Locating the biaxial strain in the (0001) plane that sets the mean nearest-neighbour distance of Nb3Mn8Al (P3m1)

The aim was to find the biaxial strain in the (0001) plane that brings the mean nearest-neighbour distance of Nb3Mn8Al (P3m1) to 2.432 Å, within 0.002 Å. The calculations used PET-OMat-S in UPET. Only the settings -3, -2, -1 and 0 % can be computed.

The first run, at 0 %, gave 2.476 Å. So far the result is too high. It is known that stretching a crystal usually moves its atoms apart. The search therefore moves to −1 %. There the value is 2.462 Å.

From the last two runs, a linear estimate puts the target at about −3.1 %. The run at the nearest setting, −3 %, yielded 2.431 Å. This lies within the tolerance of the target value. No further runs are needed.